# The strain along [11-20] under uniaxial stress needed for a set lattice thermal conductivity at 300 K of AlBP2 (R3m)

For AlBP2 (R3m), find the strain along [11-20] under uniaxial stress that gives a lattice thermal conductivity at 300 K of 50.0 W/(m K), within 0.5 W/(m K). Method PET-OMat-S, program UPET. Choice of setting is restricted to -1, 0, +1 and +2 %.

Run 1, at 0 %, gives 59.4 W/(m K). Above target, direction unknown. Second run at +2 %: 50.2 W/(m K). That meets the target of 50.0 W/(m K) within tolerance after two runs. Search complete.